The aim is to find the biaxial strain in its plane that brings the mean nearest-neighbour distance of GaInSeS (single layer) to 2.539 Å, to within 0.001 Å. Calculations use PET-OMat-S in UPET 0.3.1. Any run has to use one of -1, -0.5, 0, +0.5 and +1 %.

A first run at 0 % returns 2.533 Å. The value so far is too low. Since stretching a crystal usually moves its atoms apart, the next run uses +1 %, which gives 2.544 Å.

A straight line through the last two runs reaches the target at about +0.55 %. The nearest available setting is +0.5 %, which gives 2.539 Å. This lies within the tolerance of the target, so the search ends after three runs.